Take GaAlAs2 (R3m). Which strain along [0001] under uniaxial stress gives it a transverse strain of −0.50 %, to within 0.06 %? We'll find out by running PBE in GPAW. Runs are possible at -3, -1.5, +1.5 and +3 %. That's the full list.

First run: −1.5 %. Result: 0.30 %. Right now we are too high. Here is the physics: a crystal that is stretched in one direction usually shrinks across it. That points to +3 %. The result is −0.52 %. That is close enough to −0.50 %. The search is done after two runs.